We look for the biaxial strain in the (001) plane at which WMo3Te5S3 (Pm) has a volume per atom of 23.541 Å³, within 0.050 Å³, and run rev-vdW-DF2 calculations in VASP to find it. A run is possible at -1.6, -0.8, 0, +0.8 and +1.6 %, and at no setting in between or beyond.

A first run at 0 % returns 22.977 Å³. Because the value is too low and stretching a crystal usually gives it more volume, the search chooses +1.6 % next. That run returns 23.520 Å³. This lies within the tolerance, so the search stops.